### Finding the biaxial strain in the (001) plane at which TiS3 (P2_1/m) reaches a target density

This search varies the biaxial strain in the (001) plane for TiS3 (P2_1/m) until its density comes within 0.01 g/cm³ of 3.17 g/cm³. Each run uses r2SCAN+rVV10 in VASP 6.6.1. Runs are possible only at -1, 0, +1 and +2 %.

The first try uses 0 % and yields 3.22 g/cm³.

Because stretching a crystal usually lowers its density, a value that is too high calls for a step toward +1 %. That run yields 3.17 g/cm³. That is within the tolerance. The search ends after two runs.